## Which volume per atom gives TiH (rock salt) the pressure we want

Here's the question. At what volume per atom does the pressure of TiH (rock salt) reach 13 GPa, within 1 GPa? We answer it with PBEsol calculations in VASP 6.6.1. We can't pick any setting we like. We can run at 8.213, 8.669, 8.852, 8.902 and 9.125 Å³, and only there.

The first run is at 8.902 Å³, and it gives 0 GPa. Right now we are too low. Here is the physics: a smaller volume means a higher pressure. That points to 8.669 Å³. The result is 4 GPa. The straight line through the last two results reaches the target near 8.145 Å³. So next is 8.213 Å³, the closest we have. That gives 14 GPa. That is inside the tolerance. We end the search after three runs.